**Matching a wanted minimum direct gap among crystals of space group P3m1**

Which of 13 crystals of space group P3m1 has a minimum direct gap of 0.49 eV, within 0.03 eV? We calculate the minimum direct gap for one candidate at a time, with LDA in GPAW. The atom positions and cell shapes come from an earlier relaxation with rVV10.

Here are the candidates with their mean atomic mass, which is already known.

| candidate | mean atomic mass (u) |
|---|---|
| GeBi3SbS7 | 87 |
| ZrSnSeS3 | 64 |
| InGe2SbTe5 | 113 |
| HfSnSeS3 | 79 |
| Y3GeSbS7 | 57 |
| In3GeSbS7 | 64 |
| W2SeS3 | 90 |
| Ga2PI | 74 |
| GeBi2Sb2Te7 | 136 |
| InGeBi3Te7 | 142 |
| GeBi2Sb2S7 | 80 |
| ScGeSnSbSe5 | 84 |
| WMoTe2Se2 | 115 |

Earlier results for crystals of space group P3m1 show a pattern. Those with a higher mean atomic mass mostly have a smaller minimum direct gap. This guides the choice of the next candidate. For InGe2SbTe5, the first candidate, the minimum direct gap is 0.56 eV. The result is above the target. We turn to a crystal with a higher mean atomic mass: GeBi2Sb2Te7, at 136 u. Its result is 0.23 eV. A linear estimate puts the ideal mean atomic mass at about 118 u. Among those left, WMoTe2Se2 is nearest with 115 u. It gives 0.49 eV. This is the crystal the search was looking for.